### Search among crystals of space group C2/c for a target band gap

This search looked among 11 crystals of space group C2/c for one with a band gap of 4.618 eV, within 0.200 eV, calculating one candidate after another with PBEsol in VASP 6.6.1.

Known values of the mean atomic mass for the candidates were as follows:

| candidate | mean atomic mass (u) |
|---|---|
| Hg2P3Cl | 88.3 |
| LiMgBO3 | 15.0 |
| TiTa2W | 148.4 |
| VWN2 | 65.7 |
| Y5Ru2 | 92.4 |
| Na3BSeS2 | 31.8 |
| AlGa2N3 | 34.7 |
| Ba2HgO3 | 87.2 |
| InAuS3 | 81.6 |
| AlCuAg2 | 76.6 |
| Al2Si2O7 | 20.2 |

The candidates were ordered using earlier results for crystals of space group C2/c: in those, a higher mean atomic mass mostly meant a smaller band gap.

1. For AlGa2N3, the first candidate, the band gap came out as 1.450 eV.
2. The value was below the target. A lower mean atomic mass was needed, and LiMgBO3, at 15.0 u, gave 4.614 eV.

The crystal sought had been found, after two runs.